Aim: find the pressure at which Ir (fcc) has a density of 22.33 g/cm³, within 0.05 g/cm³. Method: PBE, run in Quantum ESPRESSO 7.5. Calculations are limited to 0, 4, 8 and 12 GPa.

First run at 0 GPa: the result is 21.99 g/cm³. The value so far is too low. Since pressure raises the density, the next setting is 8 GPa, on the side this points to. It gives 22.48 g/cm³.

Drawing a straight line through the last two results puts the target near 5.6 GPa. At 4 GPa, the nearest available, the value is 22.24 g/cm³. The search ends without a match. 4 GPa and 8 GPa are neighbours among the available settings, and their results bracket 22.33 g/cm³, yet both fall outside the tolerance. The closer one is 4 GPa, with 22.24 g/cm³. Linear interpolation puts the target at about 5.5 GPa.